This entry determines, by PBE+D3(BJ) calculations in VASP 6.6.1, the biaxial strain in the (001) plane at which InSe (C2/m) attains a minimum direct gap of 1.127 eV within 0.008 eV. For this question I am restricted to runs at -1.5, -1, -0.5 and 0 %.

The run at 0 % comes first and gives 1.007 eV. I began at an extreme setting, and the value came out too low. That leaves the settings on a single side, and of these I take −0.5 % next. The result is 1.074 eV. A linear estimate from the last two runs puts the target near −0.90 %. I run at −1 %, the closest available setting, and get 1.109 eV. I keep going the same way, to −1.5 %, since the last step did not go far enough. It yields 1.150 eV. No available setting meets the target. The neighbouring settings −1.5 % and −1 % give results on either side of 1.127 eV, and neither is close enough. I report −1 % as the closest, with 1.109 eV, and estimate by linear interpolation that the target would be reached at about −1.22 %.

I list all runs described above in the order in which I made them.

```
strain (%),minimum direct gap (eV)
0,1.007
-0.5,1.074
-1,1.109
-1.5,1.150
```